# Width of the top valence band of CdS (wurtzite) as a function of pressure

At which pressure does the width of the top valence band of CdS (wurtzite) reach 1.88 eV, within 0.04 eV? We answer this with r2SCAN calculations in the unnamed plane-wave code. The accessible settings are restricted to -2, -1, 0, 1.8, 4.2, 9, 18, 30 and 45 GPa.

At 0 GPa, the result is 1.66 eV. Since the result is too low and a single run fixes no direction, -1 GPa is tried next and gives 1.61 eV. A straight line through the last two runs reaches the target at about 4.4 GPa. The nearest available setting, 4.2 GPa, gives 1.85 eV. With 1.85 eV, the run at 4.2 GPa meets the target. The search took three runs.